How to screen crystals of two elements for a target elastic constant C44

Using SevenNet-0+D3(BJ) in SevenNet, we will calculate the elastic constant C44 of 12 crystals of two elements one by one until we find one at 12.2 GPa, allowing a deviation of 0.7 GPa. Here is the mean nearest-neighbour distance of every candidate, taken from earlier calculations:

| candidate | mean nearest-neighbour distance (Å) |
|---|---|
| CdBr2 (R-3m) | 2.80 |
| CdTe (wurtzite) | 2.83 |
| CdSe (wurtzite) | 2.65 |
| MgBr2 (CdI2 type) | 2.68 |
| HgS (zinc blende) | 2.57 |
| KBr (rock salt) | 3.28 |
| HgSe (zinc blende) | 2.68 |
| InSe (P6_3/mmc) | 2.66 |
| ZnSe (P6_3mc) | 2.45 |
| MgO (zinc blende) | 1.98 |
| InS (R3m) | 2.53 |
| Sn3N4 (P6_3/m) | 2.05 |

Among crystals of two elements, those with a larger mean nearest-neighbour distance have mostly shown a lower elastic constant C44 in earlier results. That rule guides the choice here.

First on the list is Sn3N4, which gives an elastic constant C44 of 20.9 GPa.

The value lies above the target. A crystal with a larger mean nearest-neighbour distance is therefore next: ZnSe, whose mean nearest-neighbour distance is 2.45 Å. It gives 19.4 GPa.

That is too high, so next is a crystal with a larger mean nearest-neighbour distance: HgS, at 2.57 Å. It gives 12.7 GPa.

This crystal matches the target, which ends the search after three runs.